This search asks which biaxial strain in the (001) plane gives TiSnPb2O6 (P4mm) an in-plane stress of -2.2 GPa, with a tolerance of 0.4 GPa. The answer comes from a series of calculations with r2SCAN in the unnamed plane-wave code. Only -2, -1, +1 and +2 % are available as settings for the runs, and any answer must be chosen from among them.

To get started, we calculate at -2 % and obtain -3.6 GPa. With a value that is too low, we can use what physics tells us to pick the next setting. In this case more stretching needs more tensile stress, which points toward +1 %, and that setting gives 2.4 GPa. A linear estimate from the last two runs points to roughly -1.3 %. The nearest setting we can use is -1 %, which gives -2.3 GPa. That result is close enough to the target, -2.2 GPa, and the search ends after three runs.